# A search among crystals with the zinc-blende structure for a chosen transverse speed of sound

This search aimed to find, among 12 crystals with the zinc-blende structure, one whose transverse speed of sound came within 0.2 km/s of 4.4 km/s. Each candidate was calculated in turn with PET-OMAD-S using UPET 0.3.1. The volume per atom of each candidate was already known from earlier calculations and is listed below.

| candidate | volume per atom (Å³) |
|---|---|
| AgBr | 28.938 |
| AlSb | 29.152 |
| CdSe | 28.148 |
| GeC | 11.886 |
| BeSe | 16.888 |
| CuI | 26.419 |
| GaAs | 22.715 |
| BeO | 6.872 |
| LiI | 31.657 |
| AlP | 20.466 |
| CuBr | 21.802 |
| BAs | 13.633 |

In selecting candidates, I relied on the trend found earlier for crystals with the zinc-blende structure: those with a larger volume per atom mostly showed a lower transverse speed of sound.

The first candidate was CuBr, whose transverse speed of sound came out as 1.4 km/s. The result was too low. A candidate with a smaller volume per atom was therefore chosen, BeO at 6.872 Å³, and it gave 6.9 km/s. Based on a linear estimate from the last two results, the target corresponded to a volume per atom of about 13.658 Å³. Next came BAs, the nearest remaining candidate (13.633 Å³), which gave 4.5 km/s. This crystal therefore matched the target of 4.4 km/s, and the search was complete after three runs.